Problem: which of 11 crystals that contain hafnium has a band gap of 0.548 eV, within 0.100 eV? The band gap is calculated with PBE+D3(BJ) in the unnamed code, one candidate at a time.

For all candidates, the mean atomic mass is given below:

```
candidate     structure  mean atomic mass (u)
ZrHf3Se3S5           Cm                 85.33
HfO2           fluorite                 70.16
HfPt3Se7S            Pm                112.38
HfPtSe4           P-3m1                114.91
ZrHf2SnO8         I-42m                 57.91
HfSe2            P2_1/c                112.14
Hf2SnSe6          P-3m1                105.50
Hf2Sn2Se7S           Cm                 98.27
HfSi2Te8C          P3m1                105.62
Hf2Se3S            P3m1                104.33
ZrHf3TeSe3S4         Cm                 93.29
```

Guide for the choice: in earlier results for crystals that contain hafnium, the band gap is mostly smaller where the mean atomic mass is higher.

Candidate one, HfPt3Se7S, has a band gap of 0.000 eV. Since the value is too low, the search moves to a lower mean atomic mass. The choice is Hf2SnSe6 (105.50 u), which gives 0.302 eV. From the last two results, a linear estimate points to a mean atomic mass of about 99.90 u. Of the remaining crystals, Hf2Sn2Se7S, at 98.27 u, is nearest. It gives 0.544 eV. After three runs, Hf2Sn2Se7S gives 0.544 eV and so meets the target of 0.548 eV.